Which of 12 crystals that contain scandium has a band gap of 1.3 eV, within 0.2 eV? To find out, the band gap is calculated with PBEsol in GPAW, one candidate at a time.

Earlier calculations give the mean nearest-neighbour distance of each candidate, as listed below.

```
candidate   structure  mean nearest-neighbour distance (Å)
Sr2ScVO6         I4/m                                2.043
ScAgS2            R3m                                2.480
ScAlAs2         P-4m2                                2.514
Sc3BiSe2O4       Amm2                                2.287
Rb2NaScF6       Fm-3m                                2.243
Sc2AlSb3        P-6m2                                2.884
LiSc2Ru       Heusler                                2.799
LaScTa2O8          P2                                1.979
ScAlSi          P-6m2                                2.568
Sc2AlN3         I-4m2                                2.012
ScRe2SiC         Cmcm                                2.160
LiScSe2         P-6m2                                2.622
```

A pattern from earlier results for crystals that contain scandium helps here: those whose mean nearest-neighbour distance is larger mostly have a band gap that is smaller.

We begin with ScRe2SiC. Its band gap comes out as 0.0 eV.

That is too low, so the next candidate should have a smaller mean nearest-neighbour distance: LaScTa2O8, at 1.979 Å. It gives 3.9 eV.

A straight-line estimate from the last two runs calls for a mean nearest-neighbour distance of around 2.100 Å. Next comes Sr2ScVO6, the nearest remaining candidate at 2.043 Å, which gives 1.4 eV.

This is the crystal the search was looking for, found after three runs.